## Search among crystals that contain zinc for a set minimum direct gap

Goal: among 12 crystals that contain zinc, find one with a minimum direct gap of 2.45 eV (tolerance 0.08 eV). Each candidate is calculated separately in the unnamed code at the r2SCAN level.

Each candidate already has a calculated formation energy. These are:

| candidate | formation energy (eV/atom) |
|---|---|
| ZnAgF3 (cubic perovskite) | -1.9937 |
| Zn3CdSeS3 (P3m1) | -0.8919 |
| ZnCuAgSiS4 (I-4) | -0.6331 |
| ZnCdSnO4 (Pmma) | -1.6150 |
| ZnPb2Se2S (I-4m2) | -0.5144 |
| MgZn4CdO6 (Cm) | -1.7463 |
| ZnO (R3m) | -1.6311 |
| MgZn2Te2Se (Cm) | -0.7982 |
| NaTa3Zn2O10 (P4/mmm) | -2.2934 |
| Sc3ZnGaCdO8 (R3m) | -2.8193 |
| Mg4ZnO5 (I4/m) | -2.6871 |
| Zn5CdSe2S4 (P3m1) | -0.9019 |

Guide for the choice: in earlier results for crystals that contain zinc, a higher formation energy mostly comes with a smaller minimum direct gap.

The first calculation, for ZnO, gives 1.21 eV.

The result is below target. Next comes Mg4ZnO5, whose formation energy is lower at -2.6871 eV/atom, and it gives 4.77 eV.

The last two results, joined by a straight line, point to a formation energy of about -1.9989 eV/atom. Taking ZnAgF3, at -1.9937 eV/atom, gives 2.92 eV.

By a straight-line estimate the target lies at a formation energy of about -1.8175 eV/atom. Next is MgZn4CdO6 (-1.7463 eV/atom), the closest left: 1.24 eV.

Stopping here. Between -1.9937 eV/atom and -1.7463 eV/atom is where the formation energy of the wanted crystal should be, judging by the results and the search rule, yet every remaining candidate falls outside that range. ZnAgF3 came closest, with 2.92 eV. The target was 2.45 eV.